In this exercise I search 14 films that contain nickel for a density of states near the Fermi level of 0.34 states/eV per atom, within 0.04 states/eV per atom, calculating one candidate at a time with PBEsol in Quantum ESPRESSO. The table below lists the mean nearest-neighbour distance of each candidate, taken from earlier calculations.

```
candidate           crystal structure                     film  mean nearest-neighbour distance (Å)
In3NiPd(11-20)                   P3m1                    6.7 Å                                2.646
Ni2Au3(111)                         –  12 Å, Ni at the surface                                2.647
Al6Co2NiRu3(10-10)              P-3m1                    7.1 Å                                2.458
NiPtSiGe(110)                    P4mm                    7.1 Å                                2.358
NiPdSi2(001)                   P2_1/m                    5.8 Å                                2.299
NiCu2Ag(100)                    I-4m2                    5.5 Å                                2.535
TlNi2Se2(101)                  I4/mmm                    3.7 Å                                2.435
CoNiPd2(110)                     Pmmm                    6.4 Å                                2.546
NiCu(100)                        C2/m                   16.2 Å                                2.437
TaNiB2(001)                      Pnma                   12.2 Å                                1.983
MnAlNi2(110)                  Heusler                    8.1 Å                                2.426
Fe2CoNi2(110)                    I4mm                    3.5 Å                                2.371
NiCuSb2(11-20)                  P-3m1                    6.1 Å                                2.534
CaNi2Si(10-10)               P6_3/mmc                    6.8 Å                                2.411
```

For films that contain nickel, a larger mean nearest-neighbour distance has mostly gone with a higher density of states near the Fermi level in earlier results, and this guides my choice. For NiCuSb2(11-20), the first candidate, I get a density of states near the Fermi level of 0.56 states/eV per atom. Too high. The next candidate should have a smaller mean nearest-neighbour distance, so I pick TlNi2Se2(101) (2.435 Å), which gives 0.78 states/eV per atom. This does not follow the rule of thumb: the result for TlNi2Se2(101) is further from the target. So mean nearest-neighbour distance is not everything, and the search goes on. Since the value is too high, I move to NiPtSiGe(110), whose mean nearest-neighbour distance is smaller at 2.358 Å. The result is 0.36 states/eV per atom. NiPtSiGe(110) meets the target with 0.36 states/eV per atom, after three runs.